The aim was a density of 5.4 g/cm³ for Cs2Pb2I3Cl3 (P-4m2), to within 0.1 g/cm³, by adjusting the pressure. The calculations used PET-MAD-S 1.6 in UPET 0.3.1. No settings other than 0, 1.5, 3 and 6 GPa can be used for the runs.

At 0 GPa, the calculation gives 4.4 g/cm³. At this point the result is too low. It is known that pressure raises the density, so the search moves to 1.5 GPa. This gives 4.7 g/cm³. Linearly, the target would be reached at about 5.0 GPa. The nearest setting available is 6 GPa, and it yields 5.4 g/cm³. This lies within the tolerance, so the search ends here.